Using EAM in LAMMPS, we search for the share of Co replaced by Pd at which the lattice parameter a of FeCo (CsCl type) equals 2.8411 Å to within 0.0020 Å. The only settings at which we can run the calculation are 0, 6.25, 12.5 and 25 %.

Starting at 0 %, we obtain 2.8334 Å. The first run was made at one end of the range of settings, and its value came out too low. Only settings on one side of it are left to try, so we turn next to 12.5 %, which gives 2.8506 Å.

The straight line through the two most recent runs crosses the target at about 5.6 %. Taking the closest available setting, 6.25 %, we find 2.8421 Å. The result therefore lies close enough to the target of 2.8411 Å, and we stop after three runs.

To summarise the procedure, the table lists every run described so far, in the sequence in which it was performed.

```
share replaced (%)   a (Å)
0                   2.8334
12.5                2.8506
6.25                2.8421
```